For CsF (rock salt), the pressure giving an entropy at 298 K of 43.3 J/(K·mol of atoms), with a tolerance of 0.2 J/(K·mol of atoms), was searched for. The calculations were carried out at the PET-OMAD-S level using UPET. The accessible settings are restricted to 0, 1, 2 and 3 GPa, and no runs are possible at any other value.

The first run, at 0 GPa, gave 47.1 J/(K·mol of atoms). A value above the target was obtained in the first run, which used a setting at one end of the range. The search is therefore continued on the one remaining side, with 2 GPa. The result is 44.4 J/(K·mol of atoms). The last two results, joined by a straight line, place the target at about 2.8 GPa. At 3 GPa, the nearest setting available, 43.4 J/(K·mol of atoms) was obtained. This lies within the tolerance, and the search is ended.